The biaxial strain in the (0001) plane at which Ta2NbN3 (P-6) reaches a given in-plane stress

Using r2SCAN in VASP, we look for the biaxial strain in the (0001) plane that gives Ta2NbN3 (P-6) an in-plane stress of -10.636 GPa, within 1.000 GPa. For this question the available settings are -1.5, -0.75, +0.75 and +1.5 %, and the answer must be drawn from among them.

The search starts at +1.5 %, where the calculation gives 9.485 GPa. It helps here to recall that more stretching needs more tensile stress. The value obtained so far is too high, so the next run uses -0.75 %, on the side this indicates, and yields -5.220 GPa. A straight line through the last two points meets the target at about -1.58 %. The nearest available setting, -1.5 %, yields -10.730 GPa. That is within the tolerance, and the search stops here.